# Search among elemental crystals for a target Debye temperature

Goal: find which of 12 elemental crystals has a Debye temperature of 285 K, within 20 K. Candidates are calculated one at a time with r2SCAN in VASP 6.6.1. For each candidate, the mean nearest-neighbour distance from earlier calculations is listed below.

```
candidate      mean nearest-neighbour distance (Å)
As (Pm-3m)                                    2.71
Rh (P6_3/mmc)                                 2.69
La (fcc)                                      3.73
Fe (hcp)                                      2.38
Mn (fcc)                                      2.45
Y (fcc)                                       3.61
C (diamond)                                   1.54
Tc (fcc)                                      2.72
Nb (Fd-3m)                                    2.86
As (bcc)                                      2.90
Rh (hcp)                                      2.68
Ge (diamond)                                  2.46
```

In earlier results for elemental crystals, the Debye temperature is mostly lower where the mean nearest-neighbour distance is larger. This is used to pick candidates.

Ge comes first and gives 374 K. Too high. We move to a larger mean nearest-neighbour distance and take Rh (P6_3/mmc) (2.69 Å), which gives 470 K. The result for Rh (P6_3/mmc) runs against the rule of thumb, showing that mean nearest-neighbour distance is not the only factor. We continue. Since the value is too high, we pick Nb, whose mean nearest-neighbour distance is larger at 2.86 Å. The result is 307 K. A linear estimate from the last two results places the target near a mean nearest-neighbour distance of 2.88 Å. The closest remaining candidate is As (bcc), at 2.90 Å, which gives 274 K. That matches the target of 285 K, so this crystal is the one sought. The search ends after four runs.